You wanted to know which of the 14 crystals that contain nitrogen has a transverse speed of sound of 1.76 km/s, within 0.10 km/s. Since the transverse speed of sound has to be calculated for one candidate at a time, I ran them one after another with PET-MAD-S 1.6 in UPET 0.3.1. Each candidate's volume per atom was already available from earlier calculations, and the table below lists them.

<table>
<tr><th>candidate</th><th>structure</th><th>volume per atom (Å³)</th></tr>
<tr><td>WMo2N3</td><td>P-3m1</td><td>9.99</td></tr>
<tr><td>ScAl2InN4</td><td>I-4</td><td>12.54</td></tr>
<tr><td>ScAl5N6</td><td>P3m1</td><td>11.05</td></tr>
<tr><td>Zr2Hf3N5</td><td>R-3m</td><td>11.85</td></tr>
<tr><td>Al2Ga3InAsN5</td><td>P3</td><td>13.14</td></tr>
<tr><td>HfTi2VN4</td><td>Pmm2</td><td>9.78</td></tr>
<tr><td>YAl4GaN6</td><td>Cm</td><td>11.71</td></tr>
<tr><td>BeAgN</td><td>P2_1/c</td><td>11.56</td></tr>
<tr><td>Al2In4As3N3</td><td>Cm</td><td>19.29</td></tr>
<tr><td>Ga2InAsN2</td><td>Cm</td><td>15.93</td></tr>
<tr><td>Zr5SiN6</td><td>C2/m</td><td>11.46</td></tr>
<tr><td>ScAl4InN6</td><td>C2/m</td><td>9.53</td></tr>
<tr><td>ZrHf5CN5</td><td>Cm</td><td>11.88</td></tr>
<tr><td>In2SbN</td><td>P-4m2</td><td>23.80</td></tr>
</table>

Among crystals that contain nitrogen, a larger volume per atom has mostly gone with a lower transverse speed of sound in earlier results, which helped decide which candidate to try.

I started with Al2In4As3N3, whose transverse speed of sound came out at 2.59 km/s. That is too high, so next I took a crystal with a larger volume per atom: In2SbN, whose volume per atom is 23.80 Å³. It gave 1.73 km/s. That makes this crystal the one being looked for, and the search stops here.